### Search over share of Al replaced by In for the target volume per atom of AlN (rock salt)

For AlN (rock salt), we vary the share of Al replaced by In and calculate the volume per atom with PBE in VASP 6.6.1 until it meets 12.1 Å³, within 0.2 Å³. We can run calculations only at 0, 25, 50, 75 and 100 %.

The first run, at 25 %, gives 9.8 Å³. The value lies below the target. A single run gives no direction, so we try 50 % next and obtain 11.0 Å³. The last two runs, joined by a straight line, point to roughly 73 %. At 75 %, the nearest available setting, the result is 12.1 Å³. After three runs, the setting 75 % gives 12.1 Å³ and so meets the target.